Using GPAW 26.7.0 with PBE, a series of runs is made to locate the pressure at which the maximum atomic spin moment of MnGa (P4/mmm) matches 2.38 μB to within 0.01 μB. Only the settings 0, 3, 6 and 9 GPa are available for these runs.

Run one is made at 0 GPa and gives 2.46 μB. The first run was made at one end of the range of settings, and its value came out too high. Only settings on one side of it therefore remain, so 3 GPa was run next, giving 2.43 μB. On a linear estimate from the two most recent runs, the target lies near 8.0 GPa. A run at 9 GPa, the nearest available setting, gives 2.38 μB. With this the target of 2.38 μB is met to within tolerance, and no further runs are needed.

All runs discussed in this section are collected in the table below, in chronological order.

```
pressure (GPa)  max. spin moment of an atom (μB)
0                                           2.46
3                                           2.43
9                                           2.38
```